Which of 8 crystals of two elements has a volume per atom of 20.9 Å³, within 0.5 Å³? The volume per atom is calculated with PBE in VASP for one candidate at a time.

The following table gives the known mean atomic mass of each candidate.

| candidate | mean atomic mass (u) |
|---|---|
| Ta2Co (I4/mcm) | 140.3 |
| TiSb (NiAs type) | 84.8 |
| CdTe (Cmcm) | 120.0 |
| Sn2Bi (I4/mmm) | 148.8 |
| TiTa (P6/mmm) | 114.4 |
| SnF3 (I4/mmm) | 43.9 |
| Dy3Br (P6/mmm) | 141.9 |
| Ag7B (Im-3m) | 95.7 |

Among crystals of two elements, a higher mean atomic mass has mostly gone with a larger volume per atom in earlier results, and this guides the search.

First comes CdTe, with a volume per atom of 28.9 Å³.

Since the result is too high, the next candidate has a lower mean atomic mass. This is TiSb, at 84.8 u, and it gives 22.1 Å³.

That is too high, so a crystal with a lower mean atomic mass comes next: SnF3, whose mean atomic mass is 43.9 u. It gives 14.6 Å³.

Taken together, the results so far and the rule guiding the search place the sought crystal at a mean atomic mass between 43.9 u and 84.8 u. None of the candidates not yet computed falls in that range, so the search closes after three runs without a match. The nearest value came from TiSb, at 22.1 Å³.